At what biaxial strain in the (010) plane does the density of GeSnO4 (Pmn2_1) reach 6.494 g/cm³, to within 0.008 g/cm³? We answer this with calculations using SevenNet-0+D3(BJ) in SevenNet. Runs are available at -3, -2, -1 and 0 % only, so the answer must be sought among these settings.

At 0 % the calculation gives 6.445 g/cm³. As the current value is too low and stretching a crystal usually lowers its density, the search moves to -2 %. This gives 6.551 g/cm³. The straight line through the last pair of points crosses the target at about -0.9 %, so the next run is at -1 %, the nearest setting. It yields 6.497 g/cm³. This is within the tolerance, so the search stops here.